Calculations with MACE-MPA-0 in MACE are used to identify which of 12 crystals of space group P4mm reaches a formation energy of -1.419 eV/atom, within 0.090 eV/atom. The candidates are treated one at a time.

The table below lists the candidates together with their mean nearest-neighbour distance, as obtained in earlier calculations.

```
candidate	mean nearest-neighbour distance (Å)
Ba2ZrHfP4	2.682
MnFeNi2	2.485
Cu4SbAs	2.581
TiNbPb2O6	2.053
SrTi2PbO6	2.043
TaSiGe	2.711
GaTlTeSe	3.117
HfTiCN	2.183
Al2CuPt	2.562
SrTiRuPbO6	2.130
TiTaNbRu3	2.683
Zr2ZnPt	2.824
```

The choice of candidates is guided by a trend seen in earlier results for crystals of space group P4mm, in which a larger mean nearest-neighbour distance is mostly accompanied by a higher formation energy.

For TaSiGe, the first crystal examined, the result is -0.278 eV/atom. Too high, then. Moving to a smaller mean nearest-neighbour distance leads to HfTiCN (2.183 Å), for which the calculation returns -1.371 eV/atom. This crystal is therefore the one sought, and the search ends here.